## Searching crystals that contain gallium for a chosen bulk modulus

Here we look for a crystal with a bulk modulus of 230 GPa, within 6 GPa, among 9 crystals that contain gallium. One candidate at a time is calculated with PET-OMAD-S using UPET. From earlier calculations we already know the formation energy of each candidate. The table lists them.

```
candidate	formation energy (eV/atom)
ScAl2GaN4 (R-3m)	-1.2111
AlGaSbP (Pmm2)	-0.2404
GaInSeS (P2_1)	-0.5020
LiGaSe2 (R3m)	-0.7833
Al4GaInAs2P4 (C2)	-0.4350
YScAlGaN4 (P2/m)	-1.1554
YGa2Pd (Cmmm)	-0.7715
Al2Ga3InN6 (R3)	-0.7861
Al5GaIn6As2P10 (P1)	-0.3466
```

Earlier results for crystals that contain gallium show that those with a higher formation energy mostly have a lower bulk modulus. We can use this to guide the choice.

We begin with Al4GaInAs2P4. Its calculated bulk modulus is 74 GPa. This is too low, so a crystal with a lower formation energy is taken next: ScAl2GaN4, with -1.2111 eV/atom. It gives 232 GPa. Here we have found the crystal we wanted, after two runs.